We search 9 crystals of space group Amm2 for one with a maximum atomic spin moment of 3.03 μB, within 0.20 μB, and calculate the maximum atomic spin moment with PBE+U in VASP 6.6.1 for one candidate at a time. Earlier calculations give the volume per atom for each candidate, as the table lists.

```
candidate     volume per atom (Å³)
CoRh3O6                      11.15
Eu4Si3GeSn2                  26.03
V8Mn2O15F5                   11.05
Eu3Ga6Co7Ni2                 15.77
SrEuNb4O12                   14.36
KCoF4                        15.69
Cr2O3F                       10.60
Rb4FeCu3F12                  15.16
Fe6OF11                      12.50
```

Among crystals of space group Amm2, a larger volume per atom mostly goes with a larger maximum atomic spin moment, according to earlier results. The search uses this to pick candidates.

1. The first candidate is CoRh3O6, and its maximum atomic spin moment comes out at 2.66 μB.
2. Too low. We therefore turn to SrEuNb4O12, whose volume per atom is larger at 14.36 Å³, and obtain 6.68 μB.
3. The last value lies above the target, so the next candidate needs a smaller volume per atom. We choose Fe6OF11 (12.50 Å³), which gives 4.34 μB.

This report ends the search with no match. The results and the search rule narrow the volume per atom of the wanted crystal to a range from 11.15 Å³ to 12.50 Å³. The candidates we have not yet tried all lie outside that range. Of the results we have, CoRh3O6's 2.66 μB comes closest.